Search among 12 crystals of space group Cm for a Young's modulus of 208 GPa (tolerance 7 GPa). Each candidate run separately, SevenNet-l3i5+D3(BJ) in SevenNet 0.13.0.

Candidates with their mean nearest-neighbour distance, as calculated before:

| candidate | mean nearest-neighbour distance (Å) |
|---|---|
| AlInO3 | 1.90 |
| Bi5SbTe5Se4 | 2.95 |
| Sc3AlInN5 | 2.16 |
| Al2GaB3N6 | 1.61 |
| NaLi7O4 | 1.94 |
| Mg4TeSe3 | 2.59 |
| Sn4Se5S3 | 2.65 |
| AlInSe3 | 2.51 |
| MgZn4CdO6 | 2.00 |
| Ga6TeSe5 | 2.48 |
| Cs3Rb5O4 | 2.77 |
| AlInS3 | 2.37 |

Among crystals of space group Cm, those with a larger mean nearest-neighbour distance have mostly had a lower Young's modulus in earlier results, so the search uses mean nearest-neighbour distance as a guide. Began with Cs3Rb5O4, which gives 10 GPa. Below target, so smaller mean nearest-neighbour distance next: AlInO3, mean nearest-neighbour distance 1.90 Å, gives 154 GPa. To bring the result up, Al2GaB3N6 is calculated next, with a smaller mean nearest-neighbour distance of 1.61 Å. It gives 213 GPa. This is the crystal sought. Search closed.